Target: a band gap of 3.137 eV for Mg2SiSnO6 (R3), within 0.040 eV. Calculations with PBE in VASP 6.6.1 search over biaxial strain in the (0001) plane. The search is limited to runs at -1.5, 0, +1.5 and +3 %.

At 0 %, the result is 3.383 eV. This is above the target. To find the direction, a second run follows at −1.5 %, giving 3.597 eV. On a straight line through the last two points, the target lies at about +1.7 %. A run at the nearest setting, +1.5 %, gives 3.133 eV. The result lies within tolerance, and the search is complete after three runs.

Table of runs, in order of execution:

```
strain (%),band gap (eV)
0,3.383
-1.5,3.597
1.5,3.133
```